At which biaxial strain in the (0001) plane does the volume per atom of YGaN2 (P3m1) reach 14.33 Å³, within 0.02 Å³? This is answered here by calculations with PBEsol in VASP. For this question, results exist at -3, -2, -1 and 0 % only.

At 0 %, the starting point, the result is 14.61 Å³. Because stretching a crystal usually gives it more volume, a result that is too high tells us which side to search on. The next run uses -1 % and gives 14.48 Å³.

A linear estimate from the last two results puts the target near -2.2 %. We run the closest available setting, -2 %, and obtain 14.34 Å³. This is close enough to 14.33 Å³ to stop, after three runs in total.

All runs discussed so far are collected in the following table, in the order they were made.

| strain (%) | volume per atom (Å³) |
|---|---|
| 0 | 14.61 |
| -1 | 14.48 |
| -2 | 14.34 |